Out of 9 crystals of the Cu3Au type, which one has a Fermi velocity of 1.7 ×10⁵ m/s within 0.3 ×10⁵ m/s? Candidates are calculated one at a time with LDA (VWN) in FLEUR MaX-R8.1 to answer this. Before these calculations, all structures had been relaxed with PBEsol.

Below are the candidates together with their mean atomic mass, which is known already.

| candidate | mean atomic mass (u) |
|---|---|
| Zr3Al | 75.2 |
| Cd3Ni | 99.0 |
| CoPt3 | 161.0 |
| NbIr3 | 167.4 |
| FePd3 | 93.8 |
| Ag3Au | 130.1 |
| Fe3Si | 48.9 |
| Fe3Ge | 60.0 |
| Fe3Sn | 71.6 |

Among crystals of the Cu3Au type, earlier results indicate that a higher mean atomic mass usually goes with a higher Fermi velocity. That trend is used to guide the search. FePd3 was calculated first and gives a Fermi velocity of 2.8 ×10⁵ m/s. As the result lies above the target, the search continues with Zr3Al, where the mean atomic mass is lower at 75.2 u, and obtains 3.4 ×10⁵ m/s. This is a step away from the target for Zr3Al, which the rule of thumb did not predict, so the mean atomic mass is not the whole story. The search continues with the remaining candidates. As the result lies above the target, the search continues with Fe3Si, where the mean atomic mass is lower at 48.9 u, and obtains 1.8 ×10⁵ m/s. This is the crystal we were looking for, so the search stops here.